The question addressed was which of 11 sulfur-doped crystals would have a substitution energy of 0.32 eV with a tolerance of 0.08 eV. Calculations with PBE in the unnamed plane-wave code were performed on one candidate at a time.

The following table records the distance to the site's neighbours of the candidates, taken from calculations made earlier.

| candidate | crystal structure | defect | mean distance to neighbours (Å) |
|---|---|---|---|
| Zr6CN3 | R3 | S-doped, cell of 30 atoms | 2.4761 |
| Sc5PN4 | R-3m | S-doped, cell of 40 atoms | 2.4407 |
| Zr5C2N3 | R-3m | S-doped, cell of 40 atoms | 2.4814 |
| Hf5C3N2 | R-3m | S-doped, cell of 30 atoms | 2.5147 |
| ZrNbN2 | P-6m2 | S-doped, cell of 36 atoms | 2.4097 |
| CrN | I4/mmm | S-doped, cell of 32 atoms | 2.2967 |
| TaWMoP3 | P3m1 | S-doped, cell of 24 atoms | 2.5041 |
| Si6GeC5 | Cm | S-doped, cell of 36 atoms | 2.1771 |
| Zn2Cd2Te3Se | R3m | S-doped, cell of 32 atoms | 2.6110 |
| In4As2PN | Cm | S-doped, cell of 32 atoms | 2.7226 |
| Cu3SbSe4 | I-42m | S-doped, cell of 32 atoms | 2.3532 |

Among sulfur-doped crystals, a larger distance to the site's neighbours had been found mostly to go with a lower substitution energy in earlier results. The search made use of this trend.

1. For S-doped Hf5C3N2, the first candidate, the calculated substitution energy was 0.10 eV.
2. As the value fell short of the target, the next candidate was S-doped Zr5C2N3, whose distance to the site's neighbours was smaller at 2.4814 Å. The result was 0.27 eV.

The search concluded with S-doped Zr5C2N3, whose value of 0.27 eV met the target.